For TaMo3Se3S5 (Pm), the strain along [001] under uniaxial stress is varied until the density comes to 6.58 g/cm³ within 0.01 g/cm³. Runs use tblite with GFN1-xTB. Runs are possible only at -1.5, -0.75, 0, +0.75 and +1.5 %.

The first run, at 0 %, gives 6.63 g/cm³. The value is too high, and stretching a crystal usually lowers its density. The next setting is therefore +1.5 %, with a result of 6.54 g/cm³.

Drawing a straight line through the last two runs puts the target at about +0.83 %. The run at +0.75 %, nearest to it, gives 6.58 g/cm³. That is close enough to 6.58 g/cm³, and no further runs are made.